Finding the biaxial strain in the (001) plane that gives Ge4Se3S (Pm) a target band gap

At which biaxial strain in the (001) plane does the band gap of Ge4Se3S (Pm) come to 0.56 eV, within 0.04 eV? Calculations with TASK in GPAW 26.7.0 answer the question. The calculations start from structures already relaxed with rev-vdW-DF2. Runs exist only at the following settings: -3, -2, -1 and 0 %.

The search begins at 0 %, which gives 1.33 eV. A value that is too high at the outermost setting leaves only one direction open. The search therefore tries −1 % next and obtains 1.11 eV. The last two runs, joined by a straight line, point to about −3.5 %. The closest available setting, −3 %, gives 0.55 eV. This lies within the tolerance, so the search stops.